Which of these 13 crystals that contain sulfur has a shear modulus of 31.75 GPa, within 1.00 GPa? The shear modulus is calculated for one candidate at a time with r2SCAN+rVV10 in VASP.

Here is the volume per atom of each candidate, from earlier calculations.

| candidate | structure | volume per atom (Å³) |
|---|---|---|
| Ge2SeS | Pmc2_1 | 22.30 |
| HgS | zinc blende | 25.81 |
| PtS2 | CdI2 type | 18.68 |
| ZrS2 | P6_3mc | 23.11 |
| Mg2SeS | P-4m2 | 24.13 |
| ScS | NiAs type | 17.94 |
| CdS | rock salt | 20.13 |
| Hf2Se3S | P3m1 | 24.45 |
| SnS | rock salt | 24.14 |
| ZrHfSn2Se4S4 | C2/m | 24.51 |
| HgS | P3_221 | 24.05 |
| Hf2Se3S | P-3m1 | 24.53 |
| PbS | NiAs type | 26.59 |

The choice is guided by earlier results for crystals that contain sulfur. There, crystals with a larger volume per atom mostly had a lower shear modulus. The search opens with Mg2SeS, whose shear modulus is 19.07 GPa. The result is too low. We move to Ge2SeS, whose volume per atom is smaller at 22.30 Å³, and get 22.19 GPa. That is below the target. A crystal with a smaller volume per atom should help, so CdS (20.13 Å³) is next, giving 40.08 GPa. The window for the volume per atom is 20.13 Å³ to 22.30 Å³, based on the results so far and the rule guiding the search. Checked against the untried candidates, it comes up empty. The nearest value we found was 40.08 GPa, for CdS. The search ends without a match.